Finding the strain along the line at right angles to a shortest lattice vector under uniaxial stress that gives W2Mo2Se3S5 (single layer) the wanted minimum direct gap

The task is to find out at which strain along the line at right angles to a shortest lattice vector under uniaxial stress the minimum direct gap of W2Mo2Se3S5 (single layer) equals 1.540 eV, within 0.008 eV, using calculations with optB88-vdW in CP2K. The available settings are 0, +1.2, +2.4 and +3.6 %, and runs can only be done at these values.

We start at 0 % and get 1.641 eV. Here is what we know so far: the first run used the end of the range, and its value is too high. The remaining settings all lie on one side of it. Trying +2.4 % next, we get 1.544 eV. This falls within the tolerance, so the search is finished.